**Band gap target across crystals that contain indium**

Which of 12 crystals that contain indium has a band gap of 1.18 eV, within 0.10 eV? Candidates are calculated one by one with PBE in SIESTA. Geometry came from a prior PBEsol relaxation. Candidates with their known mean atomic mass:

```
candidate    structure  mean atomic mass (u)
In4As2PN            Pm                    82
TiInRu2         P4/mmm                    91
ScInSi2O7           C2                    30
InNi3CuAg         P3m1                    77
GaInP2              Cm                    62
ZnIn2S4         spinel                    60
RbInH8N4          P4/n                    19
Ga2InP3           Imm2                    58
Sc2InN3           Immm                    41
Ga3InSbAs2P       Pmm2                    78
Ti12In2TlSn      P-6m2                    70
GaInSbN            R3m                    80
```

Earlier results for crystals that contain indium show that a higher mean atomic mass mostly comes with a smaller band gap. This guides the choice of candidate.

1. InNi3CuAg is run first and gives 0.00 eV.
2. The result is below target, so ZnIn2S4, with a lower mean atomic mass of 60 u, is next. It gives 1.50 eV.
3. Line through the last two results: mean atomic mass ≈ 64 u. Nearest candidate left is GaInP2 at 62 u. It gives 1.17 eV.

Target met. This crystal ends the search after three runs.